At which strain along [0001] under uniaxial stress does the mean nearest-neighbour distance of CuPt (R-3m) come to 2.6721 Å, within 0.0020 Å? This is determined by calculations with MEAM in LAMMPS. No settings other than -2, -1, 0, +1 and +2 % can be run.

Run 1 at 0 %: 2.6687 Å.

The result lies below the target. A second run at +1 % is made to find the direction and yields 2.6615 Å.

Moving the other way, to -1 %, gives 2.6764 Å.

No available setting meets the target. Settings -1 % and 0 % are adjacent and bracket 2.6721 Å, yet both miss it by more than the tolerance. Closest result: 0 %, with 2.6687 Å. A straight line between the two results crosses the target near -0.4 %.